Controlling the transverse strain of Si (diamond) by strain along [111] under uniaxial stress

Calculations with PBE in VASP 6.6.1 serve to find the strain along [111] under uniaxial stress that brings the transverse strain of Si (diamond) to −0.213 %, to within 0.030 %. Calculations are available only at -1.6, -0.8, +0.8 and +1.6 %, so the answer must be chosen from these settings.

Starting at −0.8 % gives 0.140 %. The value so far is too high. Since a crystal that is stretched in one direction usually shrinks across it, the next run uses +0.8 %, which gives −0.134 %. A straight line through the last two runs reaches the target near +1.26 %. The nearest available setting, +1.6 %, gives −0.263 %. With −0.213 % lying between the results for the adjacent settings +0.8 % and +1.6 %, and neither result within the tolerance, no setting qualifies. The result for +1.6 %, −0.263 %, is the closest. Linear interpolation suggests about +1.29 % as the setting that would reach the target.

All runs discussed so far are collected in the following table in chronological order.

```
strain (%),transverse strain (%)
-0.8,0.140
0.8,-0.134
1.6,-0.263
```